Search over strain along [110] under uniaxial stress for a target volume per atom in AlCuTe2 (I-42d)

This section follows a search for the strain along [110] under uniaxial stress that brings the volume per atom of AlCuTe2 (I-42d) to 27.25 Å³, with a tolerance of 0.03 Å³, based on PBEsol runs in SIESTA. Runs are available at -2.4, -1.2, 0, +1.2 and +2.4 % and at no other settings, which means the setting in question can only be one of these.

Starting at 0 %, the calculation gives 27.14 Å³.

It is known that stretching a crystal usually gives it more volume. With the current value too low, this pointed the search toward +1.2 %, and the run there gave 27.26 Å³.

This lies within the tolerance, so the search ends here after two runs.